We look for the pressure at which KI (rock salt) has a bulk modulus of 22.1 GPa, within 0.9 GPa, using PBEsol in VASP 6.6.1. We can run the calculations at 0, 1, 2, 3 and 4 GPa, and at no other settings.

Starting at 1 GPa, we get 17.0 GPa. This is too low, and one run does not tell us which way to go. A second run at 0 GPa gives 12.2 GPa. From the last two runs, a linear estimate places the target at about 2.1 GPa. At 2 GPa, the nearest available setting, we obtain 21.5 GPa. That is within the tolerance, which ends the search after three runs.